## Searching among crystals that contain tin for a given elastic constant C11

Task: among 12 crystals that contain tin, find one with an elastic constant C11 of 162 GPa ± 10 GPa. Each candidate is calculated separately with LDA in VASP 6.6.1. Earlier calculations give the following formation energies for the candidates.

<table>
<tr><th>candidate</th><th>structure</th><th>formation energy (eV/atom)</th></tr>
<tr><td>Sn2SeS</td><td>R-3m</td><td>-0.475</td></tr>
<tr><td>SnSeS</td><td>P3m1</td><td>-0.428</td></tr>
<tr><td>Hg2Sn</td><td>antifluorite</td><td>0.035</td></tr>
<tr><td>SnSiO4</td><td>I4_1md</td><td>-2.480</td></tr>
<tr><td>SnS</td><td>rock salt</td><td>-0.523</td></tr>
<tr><td>Hf2SiSnO8</td><td>I-4m2</td><td>-3.157</td></tr>
<tr><td>SnPbBi2O6</td><td>R3</td><td>-1.577</td></tr>
<tr><td>Sn2SeS</td><td>P4/mmm</td><td>-0.465</td></tr>
<tr><td>Ni2AuSn</td><td>Heusler</td><td>-0.174</td></tr>
<tr><td>Mg2ZrSnO6</td><td>P4/mmm</td><td>-2.361</td></tr>
<tr><td>Mg2SiSnN4</td><td>I-4</td><td>-1.049</td></tr>
<tr><td>Ag3Sn</td><td>Cu3Au type</td><td>-0.022</td></tr>
</table>

Among crystals that contain tin, a higher formation energy has mostly gone with a lower elastic constant C11 in earlier results, and the search uses this. The calculation for Sn2SeS (P4/mmm), the first candidate, yields 104 GPa. The result is below the target. We move to a lower formation energy and take Mg2SiSnN4 (-1.049 eV/atom), which gives 237 GPa. The linear estimate is a formation energy of about -0.720 eV/atom. Of the remaining candidates, SnS comes closest with -0.523 eV/atom, and it gives 167 GPa. This crystal is the one sought, and the search ends here.